Films that contain silicon screened for work function

Among 14 films that contain silicon, the target is a work function of 4.86 eV to within 0.04 eV. Calculations use PBE in Quantum ESPRESSO 7.5 and treat one candidate at a time.

Earlier calculations give the mean nearest-neighbour distance of each candidate, listed below.

```
candidate       crystal structure                     film  mean nearest-neighbour distance (Å)
Ca2AgSi(010)                    –   8 Å, Ag at the surface                                2.808
Ni2SiGe(010)               Pmc2_1                   17.2 Å                                2.309
MoSi3C4(11-20)               P3m1                    4.7 Å                                1.839
TaWSi4(0001)                    –    9 Å, W at the surface                                2.552
ZrHfSi2(010)               P2_1/m                    5.7 Å                                2.547
CoSi(110)                       –  10 Å, Co at the surface                                2.349
Ru2SiGe(001)                 P2_1                    9.7 Å                                2.412
HfSi(001)                       –   8 Å, Hf at the surface                                2.556
CaCu2Si2(100)              I4/mmm                    4.1 Å                                2.460
TiTaSiGe(010)                  Cm                    3.6 Å                                2.570
Fe3Si(110)                  Fm-3m                    7.9 Å                                2.413
MoSiGe(010)                P2_1/m                    3.4 Å                                2.470
CoRuSi2(100)                 P2_1                    9.2 Å                                2.316
PdSi(001)                  P4/nmm                   10.1 Å                                2.455
```

Within films that contain silicon, earlier results link a larger mean nearest-neighbour distance to a smaller work function in most cases. Candidates are chosen with this in mind.

The first candidate is MoSiGe(010), with a work function of 4.51 eV. That is too low, so a crystal with a smaller mean nearest-neighbour distance comes next: CoRuSi2(100), with a mean nearest-neighbour distance of 2.316 Å. It gives 4.40 eV. Contrary to the rule of thumb, CoRuSi2(100) lies further from the target than the previous candidate. The mean nearest-neighbour distance evidently does not decide the outcome alone, and the search goes on. Since the value is below the target, the next candidate has a smaller mean nearest-neighbour distance: Ni2SiGe(010) at 2.309 Å, giving 4.35 eV. For Ni2SiGe(010), the rule of thumb fails: the result moved away from the target. The mean nearest-neighbour distance alone does not settle the matter, so the search goes on. To bring the value up, MoSi3C4(11-20) is chosen for its smaller mean nearest-neighbour distance of 1.839 Å. It yields 4.84 eV. The search therefore ends: this is the crystal sought.